Which of the 10 crystals that contain carbon has a minimum direct gap of 1.0 eV? A result within 0.2 eV is accepted, and the minimum direct gap is obtained for each candidate separately from r2SCAN calculations in VASP 6.6.1. Earlier calculations provide the mean nearest-neighbour distance for every candidate, as given in the following table.

| candidate | mean nearest-neighbour distance (Å) |
|---|---|
| GeCO4 (I-4) | 1.4537 |
| Sc3C2Br (P-3m1) | 2.3860 |
| CuCSN (P6_3mc) | 1.4690 |
| K2PtC2 (P-3m1) | 2.1046 |
| CaMgC2O6 (R-3) | 1.4778 |
| Si6Ge5C (Cm) | 2.1857 |
| AgCSN (P6_3mc) | 1.5432 |
| LiBC (P6_3/mmc) | 1.8410 |
| SrCaC2O6 (Pmc2_1) | 1.5236 |
| NaCO2 (P2_1/c) | 1.5220 |

Earlier results for crystals that contain carbon show that those with a larger mean nearest-neighbour distance mostly have a smaller minimum direct gap. This is used to guide the choice of the next candidate.

Si6Ge5C is calculated first. The result is 0.6 eV. A value below the target calls for a crystal with a smaller mean nearest-neighbour distance. The choice falls on K2PtC2 (2.1046 Å), which yields 1.1 eV. This result is within the tolerance of the target, so the search among the crystals is complete.